Picking a crystal by electron affinity from among sheets that contain fluorine

Among 9 sheets that contain fluorine, we are looking for one with an electron affinity of 2.45 eV, within 0.20 eV. We compute the electron affinity for one crystal after another, using rev-vdW-DF2 in VASP.

Here is the band gap for each candidate, known from earlier calculations:

```
candidate          form  band gap (eV)
BaSnF4     single layer          3.990
PbBrF      single layer          2.976
ZrSnF6         2 layers          4.127
TlF            4 layers          3.000
WO2F2          3 layers          2.410
PbIF           2 layers          2.025
SnF4           2 layers          3.519
TlGeF3         2 layers          3.444
BaSn2PbF8  single layer          4.260
```

Among sheets that contain fluorine, earlier results show that a larger band gap mostly comes with a smaller electron affinity. This guides which candidate we try next.

1. Our first choice is SnF4, and we get 7.37 eV.
2. The result exceeds the target. The next choice, BaSn2PbF8, has a larger band gap of 4.260 eV and gives 1.95 eV.
3. A straight line through the two latest results crosses the target at a band gap of about 4.192 eV. So we pick ZrSnF6, with 4.127 eV, and get 2.42 eV.

That matches the target of 2.45 eV, and we can stop after three runs.